# A target effective hole mass among crystals that contain tin

Among 10 crystals that contain tin, we look for one with an effective hole mass of 1.35 mₑ, within 0.09 mₑ. Each candidate is calculated in turn, using PBEsol in GPAW with local orbitals. The band gap of each candidate is known from earlier calculations and is listed below.

<table>
<tr><th>candidate</th><th>structure</th><th>band gap (eV)</th></tr>
<tr><td>Si3SnO8</td><td>C2/m</td><td>3.081</td></tr>
<tr><td>Be2GeSnP4</td><td>I-4</td><td>0.825</td></tr>
<tr><td>SiGe2SnO8</td><td>Pm</td><td>1.502</td></tr>
<tr><td>ZnBeGeSnP4</td><td>I-4</td><td>0.867</td></tr>
<tr><td>SnTeO4</td><td>Cmmm</td><td>0.535</td></tr>
<tr><td>HfSiGeSnO8</td><td>Pm</td><td>1.758</td></tr>
<tr><td>Hf2SiSnO8</td><td>Pmmn</td><td>2.556</td></tr>
<tr><td>SiGeSnN4</td><td>P2_1/m</td><td>1.737</td></tr>
<tr><td>SnSiO4</td><td>C222_1</td><td>2.963</td></tr>
<tr><td>Hf2SiSnO8</td><td>Pmmm</td><td>2.005</td></tr>
</table>

For crystals that contain tin, previous results suggest that the effective hole mass is mostly larger where the band gap is larger. The choice is guided by this.

1. The search begins with SnSiO4, which gives 3.51 mₑ.
2. To bring the value down, we pick ZnBeGeSnP4, whose band gap of 0.867 eV is smaller. This yields 0.21 mₑ.
3. A straight line through the last two results puts the target at a band gap of about 1.591 eV. Of the candidates left, SiGe2SnO8 comes nearest (1.502 eV), and it gives 1.36 mₑ.

Since the result lies within the tolerance, this is the crystal sought and no further candidates need checking.